At which biaxial strain in the (11-20) plane does the in-plane stress of GeTe (R3m) reach 1.088 GPa, within 0.100 GPa? We answer this with r2SCAN calculations in GPAW. The setting must come from the list -1.6, -0.8, +0.8 and +1.6 %, as these are the only values at which a run is possible.

We start the search at -0.8 %, which gives -0.651 GPa. The value so far is too low. Since more stretching needs more tensile stress, the next run moves to +1.6 %, which gives 1.052 GPa. Here the result reaches the target of 1.088 GPa within the tolerance, and the search ends.